This section identifies a crystal among 13 crystals with the spinel structure whose lattice parameter a equals 8.319 Å within 0.100 Å. Each candidate is calculated in turn with MACE-MPA-0 in MACE.

For every candidate, the mean atomic mass is already known and appears in the table below.

| candidate | mean atomic mass (u) |
|---|---|
| Cr2CoO4 | 32.4 |
| CaMn2Se4 | 66.5 |
| MnAl2O4 | 24.7 |
| ZnRh2O4 | 47.9 |
| AlCo2O4 | 29.8 |
| Na2WO4 | 42.0 |
| MgIr2O4 | 67.5 |
| Mn2ZnTe4 | 98.0 |
| Cr2FeS4 | 41.2 |
| In2FeS4 | 59.1 |
| MgFe2O4 | 28.6 |
| AlNi2O4 | 29.8 |
| Zr2AuSe4 | 99.3 |

In earlier results for crystals with the spinel structure, crystals with a higher mean atomic mass mostly show a larger lattice parameter a. The search relies on this trend.

MgIr2O4 comes first, with a calculated lattice parameter a of 8.696 Å. A lower mean atomic mass should lower the result, so we calculate In2FeS4, with 59.1 u, and find 10.664 Å. Against expectation, the result for In2FeS4 is further from the target, so the mean atomic mass gives only partial guidance. We keep searching. To bring the value down, we move to MnAl2O4, which has a lower mean atomic mass (24.7 u). Its result is 8.301 Å. The value matches the target of 8.319 Å within the tolerance, so this crystal ends the search after three runs.